**The Debye temperature of crystals of three elements: a search for a given value**

To find a crystal among 13 crystals of three elements with a Debye temperature of 446.81 K, within 10.00 K, the candidates were calculated one by one with MACE-MPA-0, using MACE. Values of the mean nearest-neighbour distance for all candidates came from earlier calculations and are shown below.

```
candidate	mean nearest-neighbour distance (Å)
Al2CoCu (P4/mmm)	2.492
HfGeO4 (I4_1/amd)	1.822
HfTaC2 (P4/nmm)	2.243
Pt2W3Si4 (C2/m)	2.573
YTaO4 (P2_1)	2.044
TaNbN2 (Fdd2)	2.203
Hf2TeN2 (Immm)	2.280
CdCo6Ge6 (P6/mmm)	2.449
Al4GaAs5 (Cm)	2.476
CoCu2Ag (Cmmm)	2.653
ScZrAg6 (P-6m2)	2.961
TiTaC2 (P4/mmm)	2.195
Al4CuRu (P4/mmm)	2.525
```

In selecting candidates, I relied on the trend found earlier for crystals of three elements: those with a larger mean nearest-neighbour distance mostly showed a lower Debye temperature.

1. The calculation for ScZrAg6, the first candidate, gave 239.63 K.
2. The value fell short of the target, and Al4CuRu, whose mean nearest-neighbour distance of 2.525 Å was smaller, was calculated next. It gave 487.74 K.
3. Based on a linear estimate from the last two results, the target corresponded to a mean nearest-neighbour distance of about 2.597 Å. Next came Pt2W3Si4, the nearest remaining candidate (2.573 Å), which gave 335.33 K.

The search ended without a match. Based on the results and the rule that guided the search, the wanted crystal should have had a mean nearest-neighbour distance between 2.525 Å and 2.573 Å, but none of the untried candidates fell in that range. The closest result was that of Al4CuRu, at 487.74 K.